### Finding the pressure that gives ScAlGa2N4 (P3m1) a chosen band gap

The task here is to find the pressure that brings the band gap of ScAlGa2N4 (P3m1) to 2.627 eV, with a tolerance of 0.030 eV. The answer comes from calculations with PBE using VASP 6.6.1. Calculations are available only at the following settings: 0, 4, 8 and 16 GPa.

We start at 0 GPa and obtain 2.354 eV. Since the first run already sat at one end of the range of settings and its value was too low, the remaining candidates all lie on one side of it. Of these, 8 GPa comes next, and it gives 2.648 eV. That is close enough to 2.627 eV, and the search stops after two runs.